The search covers 16 crystals of space group Pm, looking for a bulk modulus of 282 GPa with a tolerance of 7 GPa. Each candidate is calculated separately with PET-OMat-S in UPET.

The table below lists the volume per atom of every candidate, taken from earlier calculations.

```
candidate     volume per atom (Å³)
Co3Mo3Si2Ge2                14.136
TiNiWMoGe8                  16.288
CoNiRhRu                    12.610
Al4In4P3N5                  16.655
FeCo2PtB4                    8.563
CoPt2IrSi4                  14.257
Ca3Ag2AuSb2P                23.427
NiPtRu6Si4                  13.166
Ru3W3P2                     14.563
Pd2PtIrSi4                  14.996
CoPt3Si4                    14.380
Ti3Ni4Si                    12.985
In3Ni3Sn2                   19.461
Hg3Pt3Sn2                   21.181
Hf2NiPtSi4                  15.030
Co2NiPdGe4                  14.181
```

Within crystals of space group Pm, those with a larger volume per atom have mostly shown a lower bulk modulus in earlier results, and the selection follows this rule.

First, Co3Mo3Si2Ge2 is calculated, giving a bulk modulus of 188 GPa. With the result below the target, the search moves to a smaller volume per atom and takes CoNiRhRu (12.610 Å³), which gives 220 GPa. A linear estimate from the last two results places the target near a volume per atom of 9.653 Å³. The closest remaining candidate is FeCo2PtB4 (8.563 Å³), which yields 283 GPa. The target of 282 GPa is met by FeCo2PtB4, at 283 GPa, after three runs.